The aim is to find the pressure at which the volume per atom of GaIn4As5 (R3m) reaches 25.732 Å³, to within 0.080 Å³. The volume per atom is calculated with PET-MAD-S 1.6 in UPET 0.3.1. Calculations are available only at the following settings: 0, 1, 2 and 4 GPa.

The first run, at 0 GPa, gives 27.325 Å³. Because pressure lowers the volume per atom, a value that is too high points the search towards 1 GPa, where the result is 26.863 Å³. Drawing a straight line through the last two results gives about 3.4 GPa for the target. The run is made at 4 GPa, the nearest available setting, and yields 25.689 Å³. As this falls within the tolerance, the search is complete.